Screening crystals of two elements for a target band gap

Using AM05 in ABINIT 10.8.3, we look for a crystal with a band gap of 0.45 eV, within 0.10 eV, among 13 crystals of two elements. The candidates are calculated one by one. The structures used here come from an earlier relaxation with PBEsol. The table below lists the mean atomic mass of each candidate, which is already known.

| candidate | mean atomic mass (u) |
|---|---|
| AlS (Pnnm) | 29.5 |
| SiO2 (P3_221) | 20.0 |
| ZnTe (P6_222) | 96.5 |
| HfBr2 (fluorite) | 112.8 |
| PtSi (zinc blende) | 111.6 |
| Na2S (antifluorite) | 26.0 |
| MgS (rock salt) | 28.2 |
| GeO2 (P3_121) | 34.9 |
| PtRh3 (Cu3Au type) | 126.0 |
| ZnS (wurtzite) | 48.7 |
| PtSi (CsCl type) | 111.6 |
| PtRh (P4/mmm) | 149.0 |
| Al5In2 (I4/mmm) | 52.1 |

For crystals of two elements, a higher mean atomic mass mostly goes with a smaller band gap, according to earlier results. This helps us decide which candidate to try.

1. For PtRh3, our first candidate, the calculation gives 0.00 eV.
2. The result is below the target. We therefore pick a crystal with a lower mean atomic mass, HfBr2 (112.8 u), and get 0.00 eV.
3. Too low. Next is ZnTe, whose mean atomic mass is lower, at 96.5 u. Its result is 0.50 eV.

We are within the tolerance now, so the search stops here with this crystal after three runs.